# Search over biaxial strain in the (0001) plane for the mean nearest-neighbour distance of ZnCdO2 (P3m1)

Target: mean nearest-neighbour distance of ZnCdO2 (P3m1) at 2.014 Å ± 0.001 Å. Variable: biaxial strain in the (0001) plane. Method PBEsol, program VASP 6.6.1. Runs are available only at -2.25, -1.5, -0.75 and 0 %.

Run 1, at 0 %: 2.018 Å. Value so far is too high. Since stretching a crystal usually moves its atoms apart, the next setting is -0.75 %, which gives 2.014 Å. The result is close enough to 2.014 Å. Search ends.